# Finding the biaxial strain in the (001) plane that gives HfTiVN3 (I4mm) a chosen density of states near the Fermi level

For HfTiVN3 (I4mm), we search for the biaxial strain in the (001) plane that gives a density of states near the Fermi level of 0.571 states/eV per atom within 0.006 states/eV per atom. The calculations use r2SCAN in VASP 6.6.1. Calculations are possible at -1.2, 0, +1.2 and +2.4 % and at no intermediate or further settings.

A first calculation at 0 % gives 0.489 states/eV per atom. Since the result is too low and one run does not fix the direction, a second run follows at -1.2 %. It gives 0.452 states/eV per atom. A straight line through the last two runs reaches the target at about +2.7 %. The nearest available setting is +2.4 %, and it gives 0.572 states/eV per atom. With this value inside the tolerance, no further run is needed.

The runs described so far appear in the following table in the order of their completion.

```
strain (%)  DOS within 0.2 eV of the Fermi level (states/eV per atom)
0                                                               0.489
-1.2                                                            0.452
2.4                                                             0.572
```